The question is at which share of P replaced by As the density of AlP (zinc blende) comes to 3.777 g/cm³, within 0.070 g/cm³. The runs use LDA in Quantum ESPRESSO. Only the settings 0, 25, 50, 75 and 100 % can be computed.

The search starts at 50 %. The result is 3.135 g/cm³. This is too low. The direction is not yet known, so a second run is made at 0 %. It gives 2.401 g/cm³. A linear estimate from the last two runs gives about 94 %. The run is made at 100 %, the nearest setting. Result: 3.781 g/cm³. The target 3.777 g/cm³ is met within the tolerance. The search ends here.